Among 13 crystals that contain nitrogen, one with a density within 0.300 g/cm³ of 7.158 g/cm³ is sought. Calculations are performed with PBEsol in VASP for a single candidate at a time.

The following table gives the known mean atomic mass for every candidate.

| candidate | mean atomic mass (u) |
|---|---|
| TiCr2MoN4 (Pmm2) | 37.98 |
| LuY3Si6N8O6 (Cm) | 34.09 |
| TiTa5C3N3 (Imm2) | 85.89 |
| AlBN2 (Pmc2_1) | 16.45 |
| ScGaN2 (P4/mmm) | 35.67 |
| K10IN3 (P-6m2) | 39.99 |
| LuHfNO2 (Pmma) | 79.89 |
| Ge2SnN4 (Cc) | 45.71 |
| GaNi3N (Pm-3m) | 51.96 |
| HfRuN2 (P-3m1) | 76.89 |
| ScAl2InN4 (P3m1) | 33.72 |
| MgAl4GeN6 (Cm) | 24.08 |
| Zr5TiN6 (P-6m2) | 49.00 |

In earlier results for crystals that contain nitrogen, the crystals with a higher mean atomic mass mostly also have a higher density. The search makes use of this. The first candidate is GaNi3N, with a calculated density of 8.299 g/cm³. This is too high, so a crystal with a lower mean atomic mass is taken next. The choice is K10IN3, with a mean atomic mass of 39.99 u, and it gives 1.832 g/cm³. According to a linear estimate based on the last two results, the target corresponds to a mean atomic mass of about 49.85 u. Zr5TiN6, at 49.00 u, is the closest candidate remaining and gives 7.135 g/cm³. The calculation for Zr5TiN6 gives 7.135 g/cm³, which meets the target. The search thus ends after three runs.